Target: a minimum direct gap of 2.7 eV, within 0.1 eV. Candidates: 12 crystals of space group R3. Method: PBEsol in GPAW 26.7.0, one candidate per run. Previous calculations provide the following volume per atom for the candidates.

```
candidate,volume per atom (Å³)
AlGa2InS6,18.78
TiCdSb2S6,22.13
NaLiNb2O6,11.36
Zn6TeSeS4,21.01
Os4Si3Ge,13.65
TiRuBi2O6,11.85
HfAl2SnO6,10.67
Mg2ZrTiO6,10.80
TiFe2PbO6,11.26
Ru4Si3Ge,13.23
Li2TaNbO6,10.60
HfZn2SnO6,11.38
```

For crystals of space group R3, earlier results link a larger volume per atom to a smaller minimum direct gap in most cases. Candidates are chosen with this in mind. The first candidate is NaLiNb2O6. Its minimum direct gap comes out as 3.3 eV. This is too high, so the next candidate has a larger volume per atom: Os4Si3Ge, with 13.65 Å³. It gives 0.5 eV. Linear estimate from the last two results: a volume per atom of about 11.85 Å³. The closest remaining candidate is TiRuBi2O6, at 11.85 Å³. Result: 0.7 eV. The value is too low. The candidate HfZn2SnO6 has a smaller volume per atom, 11.38 Å³, and its result is 2.7 eV. This crystal is the one sought, and the search stops after four runs.